At which strain along [0001] under uniaxial stress does the minimum optical phonon frequency of ScN (P6_3/mmc) come to 283.55 cm⁻¹, within 1.00 cm⁻¹? This is found out here by a series of calculations with PBEsol, carried out in Quantum ESPRESSO. Calculations can be run only at the following settings: -3, -2, -1 and 0 %.

A value of 246.04 cm⁻¹ is found in the first run, which is made at 0 %. A value that is too low was found at the first setting, which lies at the edge of the available range. All remaining candidates are on one side of it. -1 % is therefore chosen, and the result is 283.89 cm⁻¹.

The target is therefore met within the tolerance, and the search ends here after two runs. If the runs are interpolated, exactly 283.55 cm⁻¹ would be reached at about -0.99 %.